## Searching among sheets that contain chromium for a crystal with a target maximum atomic spin moment

This experiment searches 14 sheets that contain chromium for a maximum atomic spin moment of 2.91 μB, allowing 0.01 μB either way. Each candidate is calculated separately with r2SCAN, using VASP 6.6.1.

The following values of mean nearest-neighbour distance come from earlier calculations on the candidates.

<table>
<tr><th>candidate</th><th>mean nearest-neighbour distance (Å)</th></tr>
<tr><td>CrClO</td><td>2.10</td></tr>
<tr><td>CrGaBr6</td><td>2.51</td></tr>
<tr><td>TiCrCl6</td><td>2.37</td></tr>
<tr><td>Cr2I3Br3</td><td>2.60</td></tr>
<tr><td>CrSe2</td><td>2.49</td></tr>
<tr><td>Cr2PTe2</td><td>2.57</td></tr>
<tr><td>CrAsS4</td><td>2.21</td></tr>
<tr><td>CrS2</td><td>2.35</td></tr>
<tr><td>CrBr3</td><td>2.51</td></tr>
<tr><td>CrTe2</td><td>2.71</td></tr>
<tr><td>Cr2AsPS8</td><td>2.15</td></tr>
<tr><td>CrI3</td><td>2.74</td></tr>
<tr><td>CrPS4</td><td>2.10</td></tr>
<tr><td>CrCl3</td><td>2.35</td></tr>
</table>

Among sheets that contain chromium, a larger mean nearest-neighbour distance has mostly gone together with a larger maximum atomic spin moment in earlier results. The search uses this as a guide.

The first run is for Cr2AsPS8 and gives 2.99 μB. The value is too high. We move to a smaller mean nearest-neighbour distance and take CrClO (2.10 Å), which gives 2.91 μB. With this the search is complete. This crystal meets the target of 2.91 μB within the tolerance.